We searched for the biaxial strain in the (11-20) plane that brought the mean nearest-neighbour distance of GaAs (wurtzite) to 2.4398 Å, within 0.0030 Å, using PBEsol calculations performed with GPAW. The grid of settings comprised -3, -1.5, 0, +1.5 and +3 % only.

A first calculation was made at 0 % and gave 2.4606 Å. The value obtained so far was too high. Since stretching a crystal usually moves its atoms apart, the next run used -1.5 %, which gave 2.4384 Å. This was within the tolerance, and the search ended. Interpolation between the runs placed exactly 2.4398 Å at about -1.41 %.